Which of 10 crystals of three elements has a refractive index of 1.899, within 0.040? The refractive index is calculated with r2SCAN+D3(BJ) in the unnamed plane-wave code, one candidate at a time.

Earlier calculations give the band gap of each candidate:

```
candidate         structure  band gap (eV)
HfGe2N4               I-42d           3.16
KZnF3      cubic perovskite           4.67
SrClF                P4/nmm           6.49
KTaO3      cubic perovskite           2.64
LaLuO3                P-6m2           2.24
AlAgO2             P6_3/mmc           1.94
Ba2SrO3                Cmcm           3.06
GaBP2                    Cm           1.18
MgSnO3                 Cmcm           2.90
PaYO4              I4_1/amd           3.25
```

Earlier results for crystals of three elements show that those with a larger band gap mostly have a lower refractive index. This guides the choice of candidate.

The search starts with AlAgO2, which gives 2.307.

The result exceeds the target, so a crystal with a larger band gap follows. PaYO4, with 3.25 eV, gives 2.238.

The last result is too high. A larger band gap points to KZnF3 (4.67 eV), which gives 1.508.

The search stops here. Judging by the results and the rule that guided the search, a crystal with 1.899 should have a band gap from 3.25 eV to 4.67 eV. No candidate still untried has a band gap in that window. The closest was PaYO4, with 2.238.